We look for the biaxial strain in the (0001) plane that gives Si2GeSn (P31m) a density of 4.307 g/cm³, within 0.008 g/cm³. Each run is a GFN1-xTB calculation in tblite. Runs were possible at a fixed set of settings only. These were -3, -2, -1 and 0 %.

The first run is at -1 %. It gives 4.196 g/cm³. The current value is too low. Here the physics helps, since stretching a crystal usually lowers its density. The next setting is therefore -2 %. It gives 4.249 g/cm³. A linear estimate from the last two results points to about -3.1 %. We run the closest setting, -3 %, and get 4.302 g/cm³. That is within the tolerance, and the search ends.

Below is a list of every run, from first to last.

| strain (%) | density (g/cm³) |
|---|---|
| -1 | 4.196 |
| -2 | 4.249 |
| -3 | 4.302 |